# A search of crystals of three elements for a target maximum zone-centre phonon frequency without LO shift

The task is to find, among 13 crystals of three elements, a crystal whose maximum zone-centre phonon frequency without LO shift is 444.58 cm⁻¹, allowing a deviation of 10.00 cm⁻¹. We calculate the candidates one after another with PET-MAD-S 1.6 in UPET.

For each candidate, the bulk modulus is known from earlier calculations and is shown below.

| candidate | structure | bulk modulus (GPa) |
|---|---|---|
| LiBiBr6 | R-3 | 14 |
| TaNbS8 | P422 | 66 |
| LuAlIn2 | P4/mmm | 65 |
| In2AsP | I-42d | 60 |
| NbSiC2 | P6_3mc | 200 |
| LiSbSe2 | R-3m | 39 |
| Al3SbAs2 | I-4m2 | 61 |
| CdAuSn2 | P-3m1 | 56 |
| AlCu2Ag | F-43m | 125 |
| In2CN | P4/mmm | 158 |
| Sc2CN | P4/mmm | 169 |
| Pb5SeS4 | R-3m | 55 |
| Al5SbP4 | Imm2 | 72 |

Earlier results for crystals of three elements show that those with a higher bulk modulus mostly have a higher maximum zone-centre phonon frequency without LO shift. We use this trend to guide our choice.

1. For the first run we choose Al3SbAs2, and obtain 368.56 cm⁻¹.
2. Because this is too low, the next run is for Al5SbP4, a crystal with a higher bulk modulus (72 GPa). It yields 440.72 cm⁻¹.

This crystal therefore meets the target of 444.58 cm⁻¹, and the search is complete. It took two runs.